Selection among films with (001) faces that contain arsenic by surface energy

Calculations with MACE-MPA-0 in MACE 0.3.16 are carried out on 8 films with (001) faces that contain arsenic, one at a time, to find one with a surface energy of 0.58 J/m², within 0.03 J/m². For all candidates, the mean nearest-neighbour distance has already been calculated. The values are collected below.

```
candidate      crystal structure    film  mean nearest-neighbour distance (Å)
SnAs(001)              rock salt  14.3 Å                                 2.82
RhAs2(001)                P2_1/c   5.6 Å                                 2.43
FeAsS(001)                P2_1/c   5.3 Å                                 2.22
LaAs(001)              rock salt  15.3 Å                                 3.05
VAs(001)                    Pnma   9.4 Å                                 2.44
BaNi2As2(001)               C2/m  11.9 Å                                 2.51
CoAs(001)                   Pnma   8.8 Å                                 2.32
CdAs(001)                   Pbca   8.2 Å                                 2.58
```

The selection of candidates is guided by earlier results for films with (001) faces that contain arsenic, in which a larger mean nearest-neighbour distance mostly goes with a lower surface energy.

The search begins with RhAs2(001). Its surface energy is calculated to be 0.89 J/m².

Being above the target, this result points to a crystal with a larger mean nearest-neighbour distance. CdAs(001), whose mean nearest-neighbour distance is 2.58 Å, gives 0.37 J/m².

A straight line through the last two results places the target at a mean nearest-neighbour distance of about 2.52 Å. Of the remaining candidates, BaNi2As2(001) comes closest, at 2.51 Å, and gives 0.59 J/m².

BaNi2As2(001) meets the target with 0.59 J/m², after three runs.